### Which strain along [010] under uniaxial stress gives Hf6CN5 (C2/m) the wanted volume per atom

The goal is the strain along [010] under uniaxial stress that brings the volume per atom of Hf6CN5 (C2/m) to 11.346 Å³, with a tolerance of 0.007 Å³. The runs use PBEsol in VASP 6.6.1. For this question, the workflow performs runs at -2.4, -1.6, -0.8 and 0 % and at no intermediate setting.

At −0.8 %, the first calculation yields 11.432 Å³.

The current result is too high, and stretching a crystal usually gives it more volume. The next run therefore uses −1.6 % and yields 11.389 Å³.

A straight line through the two latest results meets the target near −2.40 %, so the next run uses −2.4 % and returns 11.342 Å³.

With the result inside the tolerance around the target of 11.346 Å³, the search finishes after three runs.